## Density of MgAg (CsCl type) as a function of strain along [110] under uniaxial stress

At which strain along [110] under uniaxial stress does the density of MgAg (CsCl type) reach 5.781 g/cm³, within 0.007 g/cm³? Calculations with PBE+SOC in SIESTA answer this. The data set covers -1.5, 0, +1.5 and +3 % and no other settings.

We start at -1.5 %. This gives 5.916 g/cm³. The value so far is too high. Since stretching a crystal usually lowers its density, the next run uses +1.5 %. It gives 5.829 g/cm³. The last two runs give a linear estimate of about +3.2 %. The next run is at +3 %, the nearest available setting. It gives 5.779 g/cm³. That is within the tolerance. In total the search took three runs.